**Films with (11-20) faces: looking for a chosen ionisation energy**

The question now is which of 16 films with (11-20) faces has an ionisation energy of 4.554 eV, to within 0.050 eV. I calculate the ionisation energy with LDA in CP2K 2026.2, one candidate at a time. Before these calculations, the structures had been relaxed with another method, namely PBEsol.

Earlier calculations give me the band gap for each candidate, as follows.

```
candidate           crystal structure    film  band gap (eV)
CdHg4Te5(11-20)                   R3m   6.9 Å            1.0
PbS(11-20)                  NiAs type   8.1 Å            0.8
AlAgO2(11-20)                    R-3m   7.2 Å            1.4
NaBiTe2(11-20)                    R3m  10.5 Å            0.9
Ga2InSbAs2(11-20)                P3m1   4.2 Å            1.3
Ga2In2SbAs3(11-20)                R3m  10.6 Å            0.6
Zn4CdSe5(11-20)                   R3m   4.0 Å            2.3
Si4GeC(11-20)                    P3m1   3.6 Å            0.6
ScAlN2(11-20)                    R-3m   6.0 Å            1.2
Si2Ge5C(11-20)                   P3m1   3.8 Å            0.6
AlInSbN(11-20)                   P3m1   3.9 Å            1.5
MnHgTeSe(11-20)                  P3m1   4.4 Å            0.7
CdPbTe2(11-20)                   R-3m   4.4 Å            0.9
Al4AsP3(11-20)                    R3m   7.8 Å            1.2
VGaC2(11-20)                      R3m   6.5 Å            0.4
SnPb2Se3(11-20)                 P-3m1   4.3 Å            1.1
```

Within films with (11-20) faces, earlier results point to a trend: the band gap and the ionisation energy mostly increase together. I choose the next candidate with this in mind. I start with Ga2InSbAs2(11-20), whose ionisation energy comes out at 5.137 eV. The result is too high. The next candidate should have a smaller band gap, so I take Si4GeC(11-20), with 0.6 eV, and obtain 5.051 eV. That is too high, so I turn to a crystal with a smaller band gap: VGaC2(11-20), at 0.4 eV. It gives 4.571 eV. The result lies within the tolerance of the target, which makes this the crystal I wanted.